For Hf5C2N3 (R-3m), the biaxial strain in the (0001) plane is sought at which a mean nearest-neighbour distance of 2.252 Å is obtained, with a tolerance of 0.002 Å. All runs were carried out with SevenNet-l3i5 in SevenNet. The set of settings for which runs are possible is limited to -4.5, -3, -1.5 and 0 %.

The initial run is performed at 0 % and gives 2.274 Å.

It is known that stretching a crystal usually moves its atoms apart. With the value so far too high, -3 % was therefore calculated next, giving 2.252 Å. This result meets the target within the tolerance. The search was accordingly concluded, two runs having been made in all.